### A crystal with a given electron affinity among films with (100) faces

Goal: an electron affinity of 2.2 eV, within 0.1 eV, among 9 films with (100) faces. Candidates are calculated singly with SCAN in VASP. The geometries are those obtained by relaxing each crystal with PBEsol. From earlier calculations, the candidates have the following band gaps:

```
candidate	crystal structure	film	band gap (eV)
RbNaLi2O2(100)	Pmn2_1	5.2 Å	1.688
SiO2(100)	P4_12_12	7.5 Å	6.306
TiO2(100)	C2/m	5.8 Å	3.763
LiBiTeSe(100)	Pmn2_1	6.7 Å	0.698
HfO2(100)	Pca2_1	10.4 Å	4.568
LiBeAs(100)	P4/nmm	3.7 Å	1.778
GeSnO4(100)	Cmmm	12.9 Å	1.102
Mg3H2Cl4(100)	–	7 Å, Cl at the surface	5.049
Si5Ge(100)	Imm2	7.8 Å, H-capped	1.445
```

Earlier results for films with (100) faces show that those with a larger band gap mostly have a smaller electron affinity. This guides the choice of the next candidate.

Starting with Si5Ge(100), the electron affinity comes out as 3.5 eV.

The result is too high. With a larger band gap of 1.778 eV, LiBeAs(100) is next and gives 2.3 eV.

This is the crystal sought. It was found after two runs.